### Looking through films with (010) faces that contain germanium for the work function we are after

Take 9 films with (010) faces that contain germanium. We look for a work function of 2.880 eV, with a tolerance of 0.070 eV. We calculate one crystal after another with PBE in GPAW 26.7.0.

Earlier calculations already give the mean nearest-neighbour distance for each candidate. The table shows them.

```
candidate	crystal structure	film	mean nearest-neighbour distance (Å)
CoNi2Ge3(010)	–	10 Å, Co at the surface	2.38
MoGe2(010)	Pnma	5.2 Å	2.53
NbWSi2Ge2(010)	Amm2	9.4 Å	2.61
CoNiSiGe(010)	Pmn2_1	10.7 Å	2.32
Ca2GeSn(010)	Amm2	4.7 Å	2.83
PdGe(010)	Pnma	3.6 Å	2.54
CoNiGe2(010)	Pmc2_1	11.9 Å	2.33
NiRuGe2(010)	Pmn2_1	11.3 Å	2.42
ScGe(010)	Cmcm	15.2 Å	2.73
```

Here is a rule of thumb for films with (010) faces that contain germanium. When the mean nearest-neighbour distance is larger, the work function is mostly smaller. Earlier results support this, and we use it to choose.

Take PdGe(010) first. It gives 4.738 eV. Too high. We move to Ca2GeSn(010), whose mean nearest-neighbour distance is larger at 2.83 Å. That gives 2.931 eV. That result falls inside the tolerance. The search ends here with this crystal, after two runs.